### Finding the pressure that gives H4SeC7 (Pbca) a target lattice parameter c

This search looks for the pressure at which H4SeC7 (Pbca) reaches a lattice parameter c of 17.966 Å, within 0.070 Å. I ran the calculations with r2SCAN+rVV10 in the unnamed plane-wave code. The available settings are limited to 0, 1, 2 and 4 GPa, and I have no runs at any other value.

Starting point: 0 GPa, result 18.813 Å. So far the result is too high. It is known that pressure usually shortens the lattice parameters. On that basis I continued with 2 GPa, which gave 17.936 Å. With 17.936 Å at 2 GPa, the target of 17.966 Å is met after two runs. The exact target of 17.966 Å corresponds to roughly 1.93 GPa, interpolated between the runs.